## Which thickness of a hydrogen-capped film with (100) faces brings the ionisation energy of Ge (P4_32_12) to a set value?

We look for the thickness of a hydrogen-capped film with (100) faces that brings the ionisation energy of Ge (P4_32_12) to 5.064 eV, with a tolerance of 0.010 eV. Each run uses LAK in VASP. The structures come from an earlier relaxation with r2SCAN, not with the method used here. For this task, you pick your runs from 5.9, 8.9, 11.9 and 14.8 Å and from nothing else.

Run one uses 11.9 Å and returns 5.094 eV.

This lies too high. To learn which way the value moves, a second run at 14.8 Å follows, giving 5.058 eV. This lies within the tolerance, so the search stops.